# GeSnN2 (I-42d) with the pressure varied to match a required lattice parameter c

For GeSnN2 (I-42d), the question was which pressure would bring the lattice parameter c to 6.92 Å, within 0.04 Å. Runs with PBEsol in VASP 6.6.1 were made to settle it. The available settings were 0, 4, 8 and 16 GPa, and no calculations were made between or beyond them.

The first run, at 0 GPa, gave 7.36 Å. Given a value that was too high, and given that pressure usually shortens the lattice parameters, the search moved to 4 GPa. The calculation returned 7.10 Å. According to a straight line through the two latest points, the target lay near 6.8 GPa. A run at 8 GPa, as close to this as possible, gave 6.90 Å. The result was close enough to 6.92 Å, within the tolerance, and the search stopped here.